The question here: at what biaxial strain in the (0001) plane does the band gap of AlInO3 (R3c) reach 2.92 eV, within 0.01 eV? We answer it with rSCAN calculations in VASP. The structures used here had already been relaxed with PBEsol. Calculations can be done at 0, +0.75, +1.5 and +2.25 % and at no other settings.

We start at 0 % and get 3.08 eV. We started at the edge of the range and landed too high. From here the search can only go one way, so we try +1.5 %. This gives 2.92 eV. That is within the tolerance, so the search ends here after two runs.